Screening of crystals that contain bismuth for a chosen volume per atom

The question here is which of 9 crystals that contain bismuth has a volume per atom of 28.1 Å³, within 0.4 Å³. I calculated the volume per atom for one candidate at a time with PBE+D3(BJ) in GPAW.

The mean atomic mass of each candidate is already known and is listed below.

| candidate | mean atomic mass (u) |
|---|---|
| CaMg2Bi2 (P-3m1) | 101.33 |
| NbBiTe4 (P-6m2) | 135.38 |
| TaBiC2 (P3m1) | 103.49 |
| Bi5SbTe6 (P3m1) | 161.02 |
| InBiS3 (Cm) | 84.00 |
| VBiTe4 (P2/m) | 128.39 |
| Bi6TeSe5 (P3m1) | 148.03 |
| Bi4AsTe4I (C2/m) | 154.81 |
| Bi2PICl2 (Pmn2_1) | 107.79 |

For crystals that contain bismuth, earlier results indicate that the volume per atom is mostly larger where the mean atomic mass is higher. I chose the candidates accordingly. I began with Bi5SbTe6, which gave 33.1 Å³. To bring the value down, I chose NbBiTe4, whose mean atomic mass is lower at 135.38 u. Its result was 27.8 Å³. With this result inside the tolerance, this crystal is the one sought, found after two runs.